This section asks one question. What pressure gives TiRuCN (P6_3mc) a volume per atom of 10.247 Å³, within 0.020 Å³? Runs with r2SCAN in VASP settle it. The calculations can be done at 0, 2, 4 and 6 GPa only.

First, a run at 4 GPa. It gives 10.378 Å³.

The value so far is too high. It is known that pressure lowers the volume per atom. The next run therefore used 6 GPa and gave 10.254 Å³. The value falls within the tolerance. The search took two runs in all.